Calculations with HSE06@PBE, performed in GPAW, are used to determine the thickness of a film with (10-10) faces at which AlAs (wurtzite) attains an ionisation energy of 5.803 eV, within 0.020 eV. The structures used here had been relaxed previously with a separate method, r2SCAN. The admissible settings for a run are limited to 3.5, 7, 10.5 and 14 Å.

The search begins at 10.5 Å, where the result is 5.744 eV. The result falls short of the target, but one run does not indicate the direction of change. A second run at 14 Å gives 5.715 eV.

Since the last step went in the wrong direction, the setting is moved to the other side, to 7 Å, giving 5.816 eV. This result lies within the tolerance, and the search ended.